### The pressure that gives GaBP2 (P-4m2) a chosen change in volume per atom

The target is a change in volume per atom of -9.713 % for GaBP2 (P-4m2), within 0.400 %. The setting to vary is pressure. Each run uses PBEsol+D3(BJ) in SIESTA 5.4.2. The settings at which a calculation may be performed are restricted to 5, 10, 15 and 20 GPa.

A first calculation at 5 GPa gives -3.786 %. The first run used a setting at one end of the range. Its result was too high. Only settings on one side remain. The next run uses 15 GPa. It gives -9.731 %. This is within the tolerance. The search ends here.